You vary the strain along [110] under uniaxial stress for BaCaTi2O6 (P4/mmm) until its uniaxial stress comes to 4.75 GPa within 0.50 GPa. The calculations run in VASP with r2SCAN. For this task, you pick your runs from -1.6, -0.8, +0.8 and +1.6 % and from nothing else.

The first run, at +0.8 %, gives 2.36 GPa. The current value is too low. From physics we know that more stretching needs more tensile stress, so +1.6 % is the sensible next choice. It yields 4.64 GPa. With this result the search is complete.